### Searching gallium-doped crystals that contain germanium for a target maximum gap near the Fermi level

This page records a search among 10 gallium-doped crystals that contain germanium for a maximum gap near the Fermi level of 0.7 eV (tolerance 0.1 eV). Calculations were done one by one with HSE06 in the unnamed code. The distance to the site's neighbours of each candidate is already known from earlier calculations, and I list it in the table below.

```
candidate	crystal structure	defect	mean distance to neighbours (Å)
Cu2GeO4	I4_1/amd	Ga-doped, cell of 28 atoms	1.8617
CdCu2GeS4	Pmn2_1	Ga-doped, cell of 32 atoms	2.3466
ZnCu2GeS4	Pmn2_1	Ga-doped, cell of 32 atoms	2.2804
ZnGeO3	R3c	Ga-doped, cell of 40 atoms	1.9427
CuAgHgGeTe4	I-4	Ga-doped, cell of 32 atoms	2.6334
Si6Ge3Sn	Imm2	Ga-doped, cell of 30 atoms	2.4226
Al6Ge5	R-3c	Ga-doped, cell of 66 atoms	2.5870
MgGeN2	Pna2_1	Ga-doped, cell of 32 atoms	1.9326
CaTiGeO5	C2/c	Ga-doped, cell of 32 atoms	1.8355
ZnGeP2	I-42d	Ga-doped, cell of 40 atoms	2.3785
```

Among gallium-doped crystals that contain germanium, a larger distance to the site's neighbours has mostly gone with a smaller maximum gap near the Fermi level in earlier results, so I let that guide which candidate to try.

I started with Ga-doped ZnCu2GeS4, which gives 1.8 eV. Since the result is above the target, I picked Ga-doped Al6Ge5, with a larger distance to the site's neighbours of 2.5870 Å. Its result is 0.7 eV. This is the crystal I was looking for, so the search ends here.